The task is to find which of 12 crystals that contain manganese has a net spin moment per atom of 1.4 μB, within 0.1 μB. We calculate the net spin moment per atom one candidate at a time with LDA in CP2K 2026.2. The crystal structures come from an earlier relaxation with PBE. The following table gives the density of states near the Fermi level of the candidates, taken from earlier calculations.

```
candidate	DOS within 0.2 eV of the Fermi level (states/eV per atom)
Mn3Ni3AsP2 (P-6)	0.758
Mn3Ni3BiP2 (P-6)	0.762
MnB (Pnma)	0.390
MgMn2Al4Ni (Pmmm)	0.496
LaYMnO4 (I4mm)	0.345
MnP (Pnma)	0.509
Mn2FeSn (Ama2)	1.066
Mn2CdHg (Heusler)	0.548
MnFe2Co (C2/m)	1.006
Na2MnSnTe4 (Cm)	0.447
Mn3Fe3Sn2 (P-6m2)	0.994
MnFeNi2 (I-4m2)	0.693
```

Earlier results show a trend within crystals that contain manganese. A higher density of states near the Fermi level mostly comes with a larger net spin moment per atom, which points to the next candidate.

The search begins with Na2MnSnTe4. Its net spin moment per atom comes out at 0.5 μB. The result falls short of the target. We move to a higher density of states near the Fermi level and take Mn3Ni3BiP2 (0.762 states/eV per atom), which yields 1.0 μB. From the last two results, a linear estimate gives a density of states near the Fermi level of about 1.014 states/eV per atom. The closest candidate left is MnFe2Co (1.006 states/eV per atom), which gives 2.2 μB. Too high. The next choice is Mn3Fe3Sn2, with a lower density of states near the Fermi level of 0.994 states/eV per atom, and it returns 1.7 μB. The search ends without a match. The results so far and the search rule put the wanted crystal at a density of states near the Fermi level between 0.762 states/eV per atom and 0.994 states/eV per atom, but no untried candidate falls in that range. The closest result belongs to Mn3Fe3Sn2, at 1.7 μB.